To find the strain along [110] under uniaxial stress that gives LiMg6GaO8 (P4/mmm) an effective hole mass of 1.447 mₑ within 0.004 mₑ, I ran MS2 calculations in VASP 6.6.1. These values rest on structures relaxed with PBE. Runs are possible only at -2, -1, 0, +1 and +2 %.

Starting at -1 % gives 1.377 mₑ.
Since the result is too low and a single run shows no direction, I ran -2 % next. It gives 1.360 mₑ.
From a straight line through the last two points, the target falls at about +3.1 %. At +2 %, the nearest setting, the result is 1.446 mₑ.
That is close enough to 1.447 mₑ, so no further runs are needed.

Below is each run mentioned so far, in the sequence in which it was carried out.

```
strain (%)  hole mass (mₑ)
-1                   1.377
-2                   1.360
2                    1.446
```